The aim here is to find the shear strain between [110] and [001] at which the mean nearest-neighbour distance of AlRu (CsCl type) reaches 2.5212 Å, within 0.0030 Å. The calculations use PBEsol in VASP 6.6.1. Calculations were possible only at 0, +1.5, +3 and +4.5 %.

Starting with 0 %, we get 2.5771 Å.
Because the starting setting was already at the edge of the range, a result that is too high leaves the search with only one direction to move in. Trying +3 % next gives 2.5407 Å.
Drawing a straight line through the last two results, we expect the target at about +4.6 %. The nearest setting we can use is +4.5 %. It gives 2.5225 Å.
That is close enough to the target of 2.5212 Å, and the search stops after three runs.